## Finding the share of Br replaced by Cl that gives CsLiBr2 (P4/nmm) the lattice parameter c we want

The question here is simple: which share of Br replaced by Cl gives CsLiBr2 (P4/nmm) a lattice parameter c of 9.96 Å, to within 0.02 Å? We answer it step by step with PET-OMat-S calculations in UPET 0.3.1. We are limited to a fixed set of settings here, namely 0, 25, 50, 75 and 100 %, so no other values can be chosen.

Starting at 75 %, we obtain 9.70 Å. This is below the target. To see which way to move, we need a second run, so we try 50 % and get 9.74 Å. We moved in the right direction, but not by enough. The next run is further on, at 25 %, and gives 9.95 Å. At 25 % the result is 9.95 Å, which meets the target of 9.96 Å. It took three runs.